Which thickness of a film with (111) faces gives NiSi2 (fluorite) the mean nearest-neighbour distance I wanted

Here the goal is a mean nearest-neighbour distance of 2.336 Å for NiSi2 (fluorite), to within 0.001 Å, by adjusting the thickness of a film with (111) faces. I did the calculations with PBE in Quantum ESPRESSO. Runs are only possible at 6.3, 9.4, 12.6 and 15.7 Å, so I'll stick to those.

First I tried 15.7 Å. That gives 2.340 Å. With the first run placed at one end of the range of settings and its result too high, all remaining candidates lie on a single side. Among them, 9.4 Å comes next, and it gives 2.330 Å. Since 9.4 Å and 15.7 Å bracket the target, the next run was at 12.6 Å, between the two. That gives 2.336 Å. This is close enough to 2.336 Å, so no further runs were needed.